Adjusting share of Si replaced by Bi to reach a chosen lattice parameter a in TiSi (Pnma)

Question: at which share of Si replaced by Bi does the lattice parameter a of TiSi (Pnma) reach 6.533 Å, within 0.020 Å? Calculations with MACE-MPA-0 in MACE are used to find out. Runs can be done only at 0, 6.25, 12.5 and 25 %.

Beginning with 25 %, the value comes out at 6.967 Å.

First run used the outermost setting, and the value was too high. That leaves settings on one side only. Next: 6.25 %, which gives 6.607 Å.

A straight line through the last two runs reaches the target at about 2.4 %. The nearest available setting is 0 %, which gives 6.533 Å.

This meets the target of 6.533 Å. Search ends.

Below are the runs, in the order they were done.

| share replaced (%) | a (Å) |
|---|---|
| 25 | 6.967 |
| 6.25 | 6.607 |
| 0 | 6.533 |